This section determines, by PBEsol calculations in VASP, the biaxial strain in the (10-10) plane that brings the volume per atom of Ni6Si2B (P-62m) to 10.047 Å³ with a tolerance of 0.010 Å³. Runs may be carried out at -0.8, 0, +0.8 and +1.6 %, and at no other settings.

The search begins at 0 %, where the value is 9.969 Å³.

The value so far is too low. Since stretching a crystal usually gives it more volume, the next setting lies on the side this indicates, and +0.8 % gives 10.043 Å³. The search therefore stops at +0.8 %, where the value of 10.043 Å³ meets the target of 10.047 Å³. In all, two runs were needed.